This entry searches for the biaxial strain in the (0001) plane at which FeNi (R-3m) has a volume per atom of 11.50 Å³, within 0.01 Å³. All runs use PBE in VASP 6.6.1. Runs are available only at 0, +0.5, +1 and +1.5 %.

First run: 0 %, giving 11.33 Å³.

So far the value is too low. The search moves to +0.5 % because stretching a crystal usually gives it more volume. Result: 11.41 Å³.

A straight line through the last two runs reaches the target at about +1.06 %. The nearest setting available is +1 %. It gives 11.50 Å³.

This is within the tolerance. The search ends.